We search 9 crystals of space group Ima2 for a bulk modulus of 109 GPa, within 3 GPa, calculating one candidate at a time with SevenNet-0 in SevenNet 0.13.0.

The mean nearest-neighbour distance of each candidate, known from earlier calculations, is listed below.

```
candidate,mean nearest-neighbour distance (Å)
Al3BSbAs3,2.2932
Al2SbAs,2.5272
PtSnSeS3,2.4587
Al3InSbAs3,2.5343
ZnCuO2,1.9740
MgZn2CdO4,2.0071
GaInSb2,2.7513
GeSnSeS3,2.4991
HgSnTeSe,2.8462
```

Earlier results for crystals of space group Ima2 show that those with a larger mean nearest-neighbour distance mostly have a lower bulk modulus. This trend guides the choice of candidates.

The search begins with GeSnSeS3. Its bulk modulus is 34 GPa.

Below the target, the search moves to a smaller mean nearest-neighbour distance and takes ZnCuO2 (1.9740 Å). This gives 131 GPa.

A linear estimate from the last two results places the target near a mean nearest-neighbour distance of 2.0931 Å. The closest remaining candidate is MgZn2CdO4, at 2.0071 Å, with 107 GPa.

This result lies within the tolerance, so this crystal is the one looked for.